## Exercise: the thickness of a film with (11-20) faces that gives SnPbSe2 (R-3m) a chosen surface energy

The surface energy of SnPbSe2 (R-3m) is to reach 0.14 J/m², within 0.01 J/m², by a suitable choice of thickness of a film with (11-20) faces. Calculations with SevenNet-l3i5 in SevenNet 0.13.0 find it. The available settings are limited to 4.3, 8.7, 13 and 17.3 Å.

We begin at 17.3 Å and obtain 0.24 J/m².

Result of the first run: too high, at the end of the range. Hence the search continues on the one remaining side, with 8.7 Å, which gives 0.19 J/m².

Still short of the target in the right direction, we move further to 4.3 Å. It yields 0.14 J/m².

Within tolerance at 4.3 Å, with 0.14 J/m². Total: three runs.